At what pressure does the change in volume per atom of Ge4Se3S (Pm) reach -12.498 %, within 0.500 %? Calculations with rev-vdW-DF2 in VASP answer this question. Runs are possible at 2, 4, 6 and 8 GPa and at no other setting.

Starting at 2 GPa, we obtain -5.676 %.
With the first run at the edge of the range and its value too high, one side of the range is closed. The next run is at 4 GPa. Its value is -9.575 %.
A straight line through the last two runs reaches the target at about 5.5 GPa. The nearest available setting is 6 GPa, and it gives -12.613 %.
With this result the target is met within the tolerance. In total the search took three runs.

All of these runs are collected in the following table. They appear in the order in which they were carried out.

```
pressure (GPa),change in volume (%)
2,-5.676
4,-9.575
6,-12.613
```